### Finding the pressure that gives Sc (hcp) the wanted basal-plane Drude plasma energy

For Sc (hcp) I looked for the pressure that gives a basal-plane Drude plasma energy of 3.16 eV, accepting a deviation of up to 0.01 eV. The calculations were done with PBE in VASP. I can run the calculation at 0, 1.5, 3 and 4.5 GPa and at no other setting.

Starting point: 0 GPa, with a result of 3.09 eV. I began at one end of the available settings. The value was too low, so the only settings left to try were on one side, and I continued with 3 GPa. It gave 3.24 eV. The straight line through the last two results meets the target at about 1.4 GPa. At 1.5 GPa, the closest setting, the result is 3.16 eV. That meets the target within tolerance. I ended the search after three runs.